## Finding the strain along [010] under uniaxial stress that gives Y2TaNbO8 (P2) the wanted uniaxial stress

Using PBE in VASP, I vary the strain along [010] under uniaxial stress until the uniaxial stress of Y2TaNbO8 (P2) is -2.1 GPa to within 0.4 GPa. I can only run the calculations at -3, -1.5, +1.5 and +3 %.

I started at +3 % and got 2.9 GPa.

So far the result is too high. I know that more stretching needs more tensile stress, so the next setting to try was +1.5 %. It gave 1.7 GPa.

Drawing a straight line through the last two points puts the target near -3.2 %. At -3 %, the nearest available, the result is -4.5 GPa.

By a straight line through the last two results, the target lies at about -1.3 %. I ran the nearest setting, -1.5 %, and got -2.1 GPa.

Close enough to -2.1 GPa. Search done.